Finding the strain along [0001] under uniaxial stress that gives MgZnO2 (R-3m) a chosen uniaxial stress

What strain along [0001] under uniaxial stress gives MgZnO2 (R-3m) a uniaxial stress of -3.0 GPa, within 0.6 GPa? r2SCAN calculations in the unnamed code provide the answer. Calculations are available only at -2, -1, +1 and +2 %.

Starting at +1 %, the value is 3.0 GPa. -2 % comes next and gives -5.9 GPa. It was chosen because the value so far is too high and more stretching needs more tensile stress. Through the last two results, a straight line meets the target at about -1.0 %, so the next run is at -1 %. It gives -3.0 GPa. This meets the target of -3.0 GPa within the tolerance after three runs.